Which of the crystals of space group P3m1 that contain lead has the wanted maximum zone-centre phonon frequency without LO shift

We searched 14 crystals of space group P3m1 that contain lead for one with a maximum zone-centre phonon frequency without LO shift of 152 cm⁻¹, within 20 cm⁻¹, computing the maximum zone-centre phonon frequency without LO shift of each candidate in turn with PET-MAD-S 1.6 in UPET.

For each candidate the bulk modulus is already known from earlier calculations:

\begin{tabular}{lr}
\hline
candidate & bulk modulus (GPa) \\
\hline
GeSn2Pb & 42.43 \\
Ge4SnPb3 & 46.90 \\
MgPb2SeS2 & 58.09 \\
Sn5PbC6 & 120.39 \\
Si2Ge2PbC & 78.76 \\
MgZnPbS3 & 74.90 \\
Si2Sn3Pb3 & 43.13 \\
Ge3Pb & 51.48 \\
La2Au2GePb & 66.98 \\
CdSnPbTe3 & 41.72 \\
SiSnPb & 43.75 \\
GeSnPb4 & 37.58 \\
Pb2SbCl & 25.89 \\
SiSn2Pb5 & 36.35 \\
\hline
\end{tabular}

The choice is guided by earlier results for crystals of space group P3m1 that contain lead, in which a higher bulk modulus mostly came with a higher maximum zone-centre phonon frequency without LO shift.

1. The search began with Si2Ge2PbC, with a result of 768 cm⁻¹.
2. The value is above the target, and the next candidate therefore has a lower bulk modulus. For Pb2SbCl, with 25.89 GPa, the result is 140 cm⁻¹.

With this the target of 152 cm⁻¹ is met within the tolerance, and this crystal is the answer.